Problem: among 8 crystals that contain phosphorus, find one with an effective electron mass within 0.020 mₑ of 0.087 mₑ. Method: optB88-vdW, in VASP 6.6.1, calculating one candidate after another. Before these calculations, the structures were relaxed with a different method, r2SCAN. The table below lists the minimum direct gap for each candidate, taken from earlier calculations.

```
candidate   structure  minimum direct gap (eV)
Li2CuPS4          I-4                      2.1
Na2CuPS4          I-4                      2.3
AlPO4             I-4                      5.7
Al2Ga2As3P      P-4m2                      1.2
CuAg2PS4          I-4                      1.2
Ga2InP3          P3m1                      0.8
Al7GaP8            Pm                      1.9
Al2PN              Cm                      0.8
```

Among crystals that contain phosphorus, a larger minimum direct gap mostly goes with a larger effective electron mass, according to earlier results. This helps us choose the next candidate. For the first candidate, CuAg2PS4, we obtain an effective electron mass of 0.193 mₑ. The result is above the target. The next candidate should have a smaller minimum direct gap, so we take Ga2InP3 (0.8 eV) and obtain 0.080 mₑ. The result fits the target of 0.087 mₑ, so this is the crystal we wanted. In all, the search took two runs.